# Going through films that contain oxygen to match a work function

Let's search 14 films that contain oxygen for one whose work function comes to 3.1 eV, within 0.1 eV, calculating one candidate at a time with PBEsol in VASP 6.6.1.

We can write down the mean nearest-neighbour distance for each candidate, since earlier calculations already give it:

| candidate | crystal structure | film | mean nearest-neighbour distance (Å) |
|---|---|---|---|
| LiFeO2(001) | I4_1/amd | 6.1 Å | 1.994 |
| Ta3W3Se2O10(100) | – | 10 Å, Se at the surface | 2.062 |
| LiNiSO(11-20) | R3m | 6.1 Å | 1.931 |
| NaLiO4(110) | P2/m | 10.2 Å | 1.621 |
| VRuO4(010) | P2_1/c | 4.8 Å | 1.801 |
| Ti2NbWO8(001) | Immm | 6.8 Å | 1.913 |
| LiVO2(11-20) | R-3m | 4.1 Å | 1.915 |
| TiVO4(100) | Cmmm | 12.9 Å | 1.834 |
| Ru2SeO3(100) | – | 9 Å, Se at the surface | 1.998 |
| Ce2O3(0001) | P-3m1 | 17.8 Å | 2.356 |
| Ti2NO(11-20) | R-3m | 9.0 Å | 2.022 |
| NaCo2AgO4(010) | C2/m | 7.2 Å | 1.958 |
| Ir2Ru3O10(001) | – | 8 Å, Ir at the surface | 1.902 |
| V5S2O8(100) | – | 11 Å, S at the surface | 1.899 |

Because earlier results for films that contain oxygen show a larger mean nearest-neighbour distance mostly paired with a smaller work function, the mean nearest-neighbour distance guides which candidate to try. Starting with TiVO4(100), we get a work function of 5.7 eV. The result exceeds the target, and the search turns to a larger mean nearest-neighbour distance. The choice is Ce2O3(0001), at 2.356 Å, which yields 2.6 eV. Below the target. Next is Ti2NO(11-20), whose mean nearest-neighbour distance is smaller at 2.022 Å, giving 3.1 eV. So the search is over, since this crystal is the one being looked for.